We want to know at which biaxial strain in the (001) plane the volume per atom of MnFeNiPt (Pmmm) comes to 12.05 Å³, allowing a deviation of 0.03 Å³. Calculations with LDA in VASP 6.6.1 give the answer. Keep in mind that the settings are fixed in advance. Only -2.4, -1.2, 0, +1.2 and +2.4 % can be used.

As a starting point, we take -2.4 %. The result is 11.47 Å³. We know that stretching a crystal usually gives it more volume. With the current value too low, this points to -1.2 % as the next setting, which gives 11.62 Å³. A straight line through the last two runs reaches the target at about +2.2 %. The nearest available setting is +2.4 %, which gives 12.05 Å³. This is within the tolerance, so the search ends after three runs.